### Finding the biaxial strain in the (100) plane that gives HfFe5Ge2Sn2 (Cm) a target density

Problem: find the biaxial strain in the (100) plane for which the density of HfFe5Ge2Sn2 (Cm) is 8.250 g/cm³, within 0.020 g/cm³. Method: calculations with PBE, carried out in the unnamed code. We are restricted to runs at 0, +1, +2 and +3 %.

At 0 %, the first calculation gives 8.574 g/cm³.

It is known that stretching a crystal usually lowers its density. Since the value so far is too high, this points the search toward +1 %, and that setting gives 8.460 g/cm³.

From a straight line through the two latest points, the target should be near +2.8 %. At +3 %, the nearest possible setting, we get 8.243 g/cm³.

The run at +3 % gives 8.243 g/cm³, within the allowed range around 8.250 g/cm³. So the answer is +3 %, found in three runs.